### Which of the crystals of two elements has the wanted minimum direct gap

Target: a minimum direct gap of 5.874 eV, within 0.200 eV. Candidates: 13 crystals of two elements. Each is calculated in turn with r2SCAN, using the unnamed plane-wave code. All calculations use structures relaxed earlier with PBE. Already known for every candidate is its mean atomic mass:

```json
[
  {"candidate": "RbAu (CsCl type)", "mean atomic mass (u)": 141.22},
  {"candidate": "Al2S3 (P6_1)", "mean atomic mass (u)": 30.03},
  {"candidate": "CeO2 (rutile)", "mean atomic mass (u)": 57.37},
  {"candidate": "MnF2 (rutile)", "mean atomic mass (u)": 30.98},
  {"candidate": "AlSb (zinc blende)", "mean atomic mass (u)": 74.37},
  {"candidate": "TiO2 (rutile)", "mean atomic mass (u)": 26.62},
  {"candidate": "Al2O3 (P6_1)", "mean atomic mass (u)": 20.39},
  {"candidate": "CdAs (Pbca)", "mean atomic mass (u)": 93.67},
  {"candidate": "Al2Se3 (P6_1)", "mean atomic mass (u)": 58.18},
  {"candidate": "SiO2 (rutile)", "mean atomic mass (u)": 20.03},
  {"candidate": "Si9Ge5 (R3m)", "mean atomic mass (u)": 43.99},
  {"candidate": "Si3N4 (I-43d)", "mean atomic mass (u)": 20.04},
  {"candidate": "Sn3N4 (P6_3/m)", "mean atomic mass (u)": 58.88}
]
```

Guide: among crystals of two elements, earlier results link a higher mean atomic mass with a smaller minimum direct gap in most cases.

First candidate: Al2Se3, with 2.977 eV.

The result is below the target. A lower mean atomic mass is needed, so SiO2 (20.03 u) comes next and gives 5.973 eV.

This is the crystal sought, and the search stops here after two runs.